**What share of H replaced by O gives ZrH2 (fluorite) the wanted density**

Question: at which share of H replaced by O does the density of ZrH2 (fluorite) reach 5.971 g/cm³, within 0.060 g/cm³? I answer it with PBE calculations in GPAW. The settings available to me are 0, 12.5, 50, 75 and 100 %, and no others.

I start at 0 %, which gives 5.597 g/cm³. My first run was at one end of the range of settings, and its value came out too low. That leaves only settings on one side, so I ran 12.5 % next. It gives 5.605 g/cm³. The step went the right way but fell short. At 50 %, further on, I get 5.674 g/cm³. The value moved toward the target without reaching it, so I continue to 75 % and get 5.849 g/cm³. From a straight line through the last two runs the target should lie at about 92 %. At 100 %, the closest I can use, I get 6.163 g/cm³. I end the search without a match. 5.971 g/cm³ lies between the results for 75 % and 100 %, which are neighbours, yet both miss by more than the tolerance. 75 % comes nearest with 5.849 g/cm³. Interpolating linearly between them, I would expect 5.971 g/cm³ at about 85 %.